The biaxial strain in the (0001) plane at which the strain normal to the plane of ScAl2InAs4 (P3m1) reaches -1.2 %, within 0.1 %, was determined by calculations with LDA in VASP. No runs can be made at settings other than -1.5, -0.75, +0.75 and +1.5 %.

First, a run at +0.75 % was made, giving -0.6 %.

The run so far gave a value that is too high, and a crystal that is stretched in a plane usually gets thinner across it. This points towards +1.5 %, which was run next and gave -1.2 %. The tolerance is met by this value, so the search was concluded.